Task: which of 14 crystals that contain lithium has a density of 3.273 g/cm³, within 0.200 g/cm³? We calculate the density with PET-OMat-S in UPET, one candidate at a time. Below is the mean atomic mass of each candidate. These values are already known.

```
candidate,mean atomic mass (u)
Li3VNi3O8 (R-3m),25.1
LiAlAs2O7 (C2),26.9
LiFeF4 (Cmmm),23.1
Li3Mg5 (P3m1),17.8
Li2NiAs2 (Cmcm),44.5
LiHfTiBiO6 (F-43m),53.8
Li6LaSc (R-3m),28.2
LiZn (Fd-3m),36.2
LiAu (CsCl type),102.0
LiAl2Pd (Heusler),41.8
Li6Br3N (I4/m),29.5
NaLiBrCl (R3m),36.3
LiNiAsO4 (I-4),29.2
Li2ZrWO6 (R3),38.5
```

This rule holds for crystals that contain lithium in earlier results: if the mean atomic mass is higher, the density is mostly higher too. It guides the search.

First we calculate LiZn. Its density is 4.118 g/cm³. The result is too high, so we go to a lower mean atomic mass. The next candidate is LiNiAsO4 (mean atomic mass 29.2 u). We get 3.651 g/cm³. A straight line through the last two results puts the target at a mean atomic mass of about 23.5 u. Of the crystals left, LiFeF4 comes nearest, with 23.1 u. It gives 3.366 g/cm³. The search ends here, after three runs. This is the crystal we looked for.